The mean nearest-neighbour distance of LaNiBP (P4/nmm) as a function of thickness of a film with (100) faces

For LaNiBP (P4/nmm) I wanted the thickness of a film with (100) faces at which the mean nearest-neighbour distance reaches 2.1443 Å, within 0.0010 Å. I searched for it with PBEsol calculations in the unnamed code. Runs can be done at 6, 8.1, 10.1 and 12.1 Å and at no other setting.

My first run was at 12.1 Å. It gave 2.1568 Å. My first run used a setting at one end of the available range, and its value was already too high. That left only the settings on one side, so I ran 10.1 Å next, which gave 2.1495 Å. The value moved the right way, not far enough. At 6 Å, further on, I got 2.1327 Å. The target is enclosed by the results at 6 Å and 10.1 Å, so the next run was at 8.1 Å. That gave 2.1443 Å. Since this lies within the tolerance, no further runs were needed. The search took four runs in total.